We look for the share of In replaced by Al at which InAs (zinc blende) has a density of 5.3 g/cm³. A deviation of up to 0.1 g/cm³ is accepted. Each run is a PBEsol calculation with GPAW. The list of possible settings is fixed: 0, 25, 50, 75 and 100 %. Runs at other settings are not possible.

We start at 50 %. The result is 4.8 g/cm³. Too low so far. We do not yet know which way to move, so we test 75 %. This gives 4.3 g/cm³. Drawing a straight line through the last two results gives about 25 %. The next run is at 25 %, the nearest option. The result is 5.2 g/cm³. The result falls within the tolerance. The search is done, with three runs in total.